This section follows a search for the share of S replaced by Te that brings the density of Zn4CdSe2S3 (R3m) to 4.921 g/cm³, with a tolerance of 0.040 g/cm³, based on Stillinger-Weber runs in LAMMPS. Runs are available at 0, 16.7, 50, 83.3 and 100 % and at no other settings, which means the setting in question can only be one of these.

Starting at 83.3 %, the calculation gives 5.500 g/cm³. Being too high, this value calls for a second run to settle the direction, made at 50 % and giving 5.223 g/cm³. From a straight line through the last two runs, the target should be reached at about 14 %. The next run is therefore made at 16.7 %, the nearest setting available, and gives 4.914 g/cm³. The result is within the tolerance of the target, which concludes the search.